Finding the strain along [0001] under uniaxial stress that gives ZnS (wurtzite) a desired volume per atom

Using LAMMPS with Stillinger-Weber, we looked for the strain along [0001] under uniaxial stress at which ZnS (wurtzite) attains a volume per atom of 19.781 Å³, accepting results within 0.004 Å³. Runs are available at -0.5, 0, +0.5 and +1 % and at no other settings.

A first run at 0 % returns 19.749 Å³.

The value so far is too low. Since stretching a crystal usually gives it more volume, the next run moved to +0.5 %, which gave 19.780 Å³. This meets the target of 19.781 Å³ within the tolerance, which concludes the search.